**Density search among crystals that contain fluorine**

Task: find which of 8 crystals that contain fluorine has a density of 3.315 g/cm³, within 0.070 g/cm³. Density calculated one candidate at a time with PBE in SIESTA.

Known mean atomic mass for all candidates:

| candidate | mean atomic mass (u) |
|---|---|
| CdSnF6 (R-3) | 43.1 |
| K2AgWF6 (Fm-3m) | 48.4 |
| NbSbF (R3m) | 77.9 |
| Ag2PtF6 (P-3m1) | 58.3 |
| LiIrF6 (R-3) | 39.1 |
| CsTlF3 (Fm-3m) | 78.9 |
| LiSbF6 (R-3) | 30.3 |
| SrBrF (P4/nmm) | 62.2 |

The choice of candidates relies on earlier results for crystals that contain fluorine, in which a higher mean atomic mass has mostly come with a higher density.

First candidate: K2AgWF6. Density: 4.378 g/cm³. Above target. The next candidate, LiSbF6, has a lower mean atomic mass of 30.3 u and returns 3.273 g/cm³. This is the crystal sought. Search closed.